Here is how I searched 11 crystals that contain titanium for a maximum zone-centre phonon frequency without LO shift of 259 cm⁻¹, to within 20 cm⁻¹. Each candidate was calculated separately with PBEsol in the unnamed plane-wave code.

Here is the mean nearest-neighbour distance for each candidate, taken from earlier calculations:

| candidate | structure | mean nearest-neighbour distance (Å) |
|---|---|---|
| Cs2TiBr3Cl3 | R3m | 2.693 |
| La2TiFeO6 | Fm-3m | 2.096 |
| TiW | P2_1/m | 2.695 |
| TiAl2Co | P4/mmm | 2.535 |
| TiTa2Mo3 | P4/mmm | 2.745 |
| HfTi4N4 | I4/m | 2.054 |
| Ti3Al2RuN2 | P3m1 | 2.229 |
| Ti4MoN5 | C2/m | 2.076 |
| TiTaNb2 | P4mm | 2.813 |
| ZrTiO4 | P2/c | 1.945 |
| TiAl | CsCl type | 2.733 |

I chose with one rule in mind: for crystals that contain titanium, earlier results show the mean nearest-neighbour distance and the maximum zone-centre phonon frequency without LO shift mostly move in opposite directions, so a larger mean nearest-neighbour distance points to a lower maximum zone-centre phonon frequency without LO shift.

First up was Cs2TiBr3Cl3, at 319 cm⁻¹. The result exceeded the target, and a candidate with a larger mean nearest-neighbour distance was chosen, TiTaNb2 at 2.813 Å. This gave 232 cm⁻¹. Joining the last two results with a straight line, I expected the target at a mean nearest-neighbour distance of roughly 2.776 Å. So I took TiTa2Mo3 (2.745 Å) and got 273 cm⁻¹. That makes this the crystal I was after, matching 259 cm⁻¹ closely enough.